The effective hole mass of crystals of space group P2_1: a search for a wanted value

Which of these 10 crystals of space group P2_1 has an effective hole mass of 1.723 mₑ, within 0.050 mₑ? To find out, we calculate the effective hole mass candidate by candidate, with PBEsol in GPAW 26.7.0.

For reference, we list the minimum direct gap of each candidate. These values come from earlier calculations.

```
candidate,minimum direct gap (eV)
Na5YSe2S2,2.627
WMoO6,1.375
Na5InSe2S2,1.692
HfSnS4,0.854
Co2SbAsSe2,0.602
SiGeAs2O,0.872
Ir2SbAsS2,1.519
ZrSiO4,2.376
Si2PN3,2.264
SiGeP2O,1.148
```

The choice is guided by what earlier results show for crystals of space group P2_1. Within this group, a larger minimum direct gap mostly comes with a larger effective hole mass. Our starting candidate is HfSnS4. Its effective hole mass turns out to be 1.124 mₑ. This is too low, so we turn to a crystal with a larger minimum direct gap: Ir2SbAsS2, whose minimum direct gap is 1.519 eV. It gives 0.471 mₑ. With Ir2SbAsS2, the value moved away from the target rather than towards it. The minimum direct gap alone does not settle the question, so the search continues. Since the value is too low, the next candidate should have a larger minimum direct gap. We take Na5YSe2S2, with 2.627 eV, which gives 1.819 mₑ. The last two results give a linear estimate. The target should lie at a minimum direct gap of about 2.548 eV. Among those left, ZrSiO4 is closest at 2.376 eV. It yields 1.684 mₑ. This crystal is the one we were looking for, so the search ends here.